### Change in volume per atom across silver-doped crystals that contain palladium: search for a target value

The goal is a change in volume per atom of 0.88 %, with a tolerance of 0.03 %. We go through 9 silver-doped crystals that contain palladium one at a time and calculate the change in volume per atom with HSE06 in the unnamed plane-wave code. From earlier calculations, the distance to the site's neighbours of every candidate is already known:

```json
[
  {"candidate": "In3Pd2", "crystal structure": "P-3m1", "defect": "Ag-doped, cell of 30 atoms", "mean distance to neighbours (Å)": 2.9311},
  {"candidate": "TaPd3", "crystal structure": "I4/mmm", "defect": "Ag-doped, cell of 36 atoms", "mean distance to neighbours (Å)": 2.7990},
  {"candidate": "NiCuPd4Sn2", "crystal structure": "Pmmm", "defect": "Ag-doped, cell of 32 atoms", "mean distance to neighbours (Å)": 2.8135},
  {"candidate": "Mg4Pd3", "crystal structure": "R-3", "defect": "Ag-doped, cell of 28 atoms", "mean distance to neighbours (Å)": 3.0033},
  {"candidate": "Cu3Pd", "crystal structure": "Cu3Au type", "defect": "Ag-doped, cell of 32 atoms", "mean distance to neighbours (Å)": 2.6535},
  {"candidate": "MgPd2Pt5", "crystal structure": "I4/mmm", "defect": "Ag-doped, cell of 32 atoms", "mean distance to neighbours (Å)": 2.8062},
  {"candidate": "CuPd", "crystal structure": "CsCl type", "defect": "Ag-doped, cell of 32 atoms", "mean distance to neighbours (Å)": 2.6319},
  {"candidate": "SrPdAs", "crystal structure": "P6_3/mmc", "defect": "Ag-doped, cell of 24 atoms", "mean distance to neighbours (Å)": 2.5509},
  {"candidate": "Ti2Pd", "crystal structure": "I4/mmm", "defect": "Ag-doped, cell of 27 atoms", "mean distance to neighbours (Å)": 2.7823}
]
```

The choice follows a trend in earlier results for silver-doped crystals that contain palladium: where the distance to the site's neighbours is larger, the change in volume per atom is mostly larger as well.

1. The search begins with Ag-doped Mg4Pd3. Its change in volume per atom comes out at 1.11 %.
2. Since the value is too high, the next choice is Ag-doped In3Pd2, with a smaller distance to the site's neighbours of 2.9311 Å. The calculation returns 0.87 %.

This result meets the target: Ag-doped In3Pd2 gives 0.87 %, found after two runs.